We looked for a formation energy of −1.1108 eV/atom, within 0.0500 eV/atom, among 16 crystals of space group I4/mmm. One candidate at a time was calculated with MACE-MPA-0 in MACE 0.3.16.

The mean nearest-neighbour distance of each candidate is known from earlier calculations and is listed below.

| candidate | mean nearest-neighbour distance (Å) |
|---|---|
| Sc2AlInN4 | 2.16 |
| LaCu2PS2 | 2.53 |
| Fe2Pt | 2.53 |
| Nb3Pt4 | 2.74 |
| Sb2SeO2 | 2.46 |
| Co3Ni | 2.49 |
| Ti4TaC5 | 2.16 |
| Al4Sn | 2.87 |
| Ba2HfTe4 | 3.01 |
| Sr3Al2O6 | 2.05 |
| SrMnPb2 | 3.11 |
| NdAu2Sn2 | 2.91 |
| NbAl5Pt2 | 2.63 |
| LaNi2Sn2 | 2.72 |
| TaNb2W2 | 2.80 |
| YCo2Si2 | 2.43 |

Earlier results for crystals of space group I4/mmm show that those with a larger mean nearest-neighbour distance mostly have a higher formation energy. This trend guides the choice of candidates.

1. The first candidate was TaNb2W2, with a formation energy of −0.0779 eV/atom.
2. To lower the result, the next candidate needed a smaller mean nearest-neighbour distance. YCo2Si2, with 2.43 Å, gave −0.8298 eV/atom.
3. Since the value was above the target, we chose a crystal with a smaller mean nearest-neighbour distance. The choice was Sc2AlInN4, at 2.16 Å, which gave −1.1156 eV/atom.

It is therefore the crystal that was looked for. The search required three runs.